**How the strain along [1-100] under uniaxial stress must be set to reach the wanted band gap in AlBAs2 (R3m)**

Find the strain along [1-100] under uniaxial stress that brings the band gap of AlBAs2 (R3m) to 0.26 eV within 0.02 eV. Calculations use PBE in GPAW 26.7.0. Calculations can only be run at the following settings: 0, +1.2, +2.4 and +3.6 %.

At 0 % the result is 0.45 eV.

The first run, at the outermost setting, gave a value that is too high. With that, the search can only move in one direction. Next comes +2.4 %, with a result of 0.25 eV.

This falls within the tolerance, which ends the search.